**Locating a target Young's modulus among crystals of three elements**

Among 12 crystals of three elements, the search is for one with a Young's modulus of 239.9 GPa within 7.0 GPa, using PET-OMat-S calculations in UPET, one candidate at a time.

The table below lists the mean nearest-neighbour distance for each candidate, taken from earlier calculations.

```
candidate  structure  mean nearest-neighbour distance (Å)
Zr3Hf5S4          Cm                                2.640
ScMn2S3         Immm                                2.577
TiCu2Au       P4/mmm                                2.662
TaNb4N5         R-3m                                2.210
InCu2Ag        P-3m1                                2.740
MnSnS2          C2/m                                2.694
CrWO6         P4/mmm                                1.896
CoAsP           P2_1                                2.271
BaAlAg2         R-3m                                2.906
In3AsP2           Pm                                2.594
Ga2InAs3        P3m1                                2.518
Zn5HgS6         P3m1                                2.372
```

Guiding the choice is a trend seen in earlier results for crystals of three elements, where a larger mean nearest-neighbour distance mostly goes with a lower Young's modulus.

A first calculation, for In3AsP2, yields a Young's modulus of 74.5 GPa. With the result too low, CrWO6 is chosen for its smaller mean nearest-neighbour distance of 1.896 Å. It yields 239.8 GPa. With this result, the crystal sought has been found.